Finding a suitable density of states near the Fermi level among crystals of space group I4/mmm that contain arsenic

The task is to find, among 9 crystals of space group I4/mmm that contain arsenic, a crystal whose density of states near the Fermi level is 0.334 states/eV per atom, to within 0.020 states/eV per atom. Each candidate is calculated in turn with PBE in GPAW.

The table below lists the volume per atom of each candidate, taken from earlier calculations.

| candidate | volume per atom (Å³) |
|---|---|
| CaNi2As2 | 16.86 |
| CaCo2As2 | 16.63 |
| BaPd2As2 | 21.88 |
| Si2As2O | 22.18 |
| BaNi2As2 | 20.46 |
| CaPd2As2 | 19.49 |
| SrNi2As2 | 18.42 |
| Li4AsI | 22.84 |
| BaRu2As2 | 21.81 |

Earlier results for crystals of space group I4/mmm that contain arsenic show that those with a larger volume per atom mostly have a lower density of states near the Fermi level, and this guides the choice of candidates.

Our first choice is BaNi2As2, and its density of states near the Fermi level turns out to be 0.779 states/eV per atom. This is above the target. A larger volume per atom should help. Li4AsI has a volume per atom of 22.84 Å³, and its result is 0.095 states/eV per atom. Joining the last two results with a straight line points to a volume per atom near 22.01 Å³. The closest remaining candidate is BaPd2As2, at 21.88 Å³, which yields 0.458 states/eV per atom. A linear estimate from the two most recent results suggests a volume per atom of roughly 22.21 Å³. The closest candidate left is Si2As2O, at 22.18 Å³, which yields 0.238 states/eV per atom. After four runs, it is worth taking stock. The rule behind the search, together with the values computed so far, places the wanted volume per atom between 21.88 Å³ and 22.18 Å³. None of the candidates left to try has a value in that interval, so the search stops at this point. Of the crystals computed, Si2As2O came closest, at 0.238 states/eV per atom.